# Among crystals that contain oxygen, one crystal with the wanted band gap

Among 12 crystals that contain oxygen, the search is for a crystal with a band gap of 2.182 eV, allowing 0.100 eV. Each candidate's band gap is computed in turn with RPBE in GPAW. Relaxation of the crystal structures preceded these calculations and was carried out with PBE. The mean atomic mass is already known for each candidate and is listed in the following table.

```
candidate           mean atomic mass (u)
Mg2SiO4 (I4/mmm)                      20
TiAl2PbO6 (P4/mmm)                    41
YTaO4 (P-4m2)                         56
TaAlPb2O6 (Pmm2)                      72
BaCoSO (Cmcm)                         61
La2LuScO6 (Pm)                        59
SrTiO3 (R3m)                          37
Mg2TiSiO6 (R3)                        22
LiNbO3 (R-3c)                         30
ZrTi2Pb3O9 (Pmm2)                     64
CaMgWMoO8 (I-4)                       39
CaOsTeO2 (P4/mmm)                     78
```

In crystals that contain oxygen, as earlier calculations show, a higher mean atomic mass mostly coincides with a smaller band gap. The search takes this tendency as its guide. The first candidate is LiNbO3, whose band gap comes out as 2.505 eV. Too high, then. Moving to a higher mean atomic mass leads to SrTiO3 (37 u), for which the calculation returns 2.197 eV. The search is complete: SrTiO3 gives 2.197 eV, close enough to 2.182 eV. In total, two runs were needed.